The task is to find the share of W replaced by Ta at which PtW3 (Pm-3n) has a lattice parameter a of 5.1673 Å, to within 0.0080 Å. The answer is sought through r2SCAN calculations in VASP. The settings open to calculation are restricted to 0, 16.7, 66.7, 83.3 and 100 %.

The first calculation, at 0 %, yields 5.0139 Å. The search began at the end of the range. That first value was too low. So the remaining settings all lie on one side. Next comes 16.7 %, which gives 5.0407 Å. From the last two runs, a linear estimate puts the target at about 96 %. At 100 %, the nearest setting to this, the result is 5.1692 Å. This falls within the tolerance of the target, so the search ends.

Table of runs, in order of execution:

```
share replaced (%),a (Å)
0,5.0139
16.7,5.0407
100,5.1692
```